So here's the problem: of 15 crystals of space group R32, which one has a mean nearest-neighbour distance of 2.0533 Å, to within 0.0400 Å? We'll compute the mean nearest-neighbour distance one candidate at a time, with PET-OMat-S in UPET.

The mean atomic mass of every candidate is known in advance, so here it is.

```
candidate  mean atomic mass (u)
Nb3P2C                    58.78
Ba3SrSi8                  60.36
LiMnC2O6                  18.19
Zn5Si                     59.16
Ag5Bi                    124.72
Ni3SeS                    57.42
In7Te10                  122.34
ZrIn2PbO6                 62.41
Ba6Ni5O15                 52.21
Cr3Mo3Ge2                 73.64
AlFeO3                    26.16
YSc2InO6                  38.96
V2Ga3As3                  66.98
Ag3BO3                    54.63
LaTiAl2O6                 33.67
```

Earlier results for crystals of space group R32 show that those with a higher mean atomic mass mostly have a larger mean nearest-neighbour distance. That gives us a way to choose the next candidate.

1. So we try Nb3P2C first, and the mean nearest-neighbour distance is 2.4504 Å.
2. Since that's too high, we look for a lower mean atomic mass. For LaTiAl2O6 the mean atomic mass is 33.67 u, and the result is 1.9702 Å.
3. Fitting a straight line through the last two results gives a mean atomic mass near 38.02 u. We pick YSc2InO6, at 38.96 u, the nearest one left, and get 2.0926 Å.

That meets the target of 2.0533 Å within the tolerance, so this crystal is the answer. The search took three runs.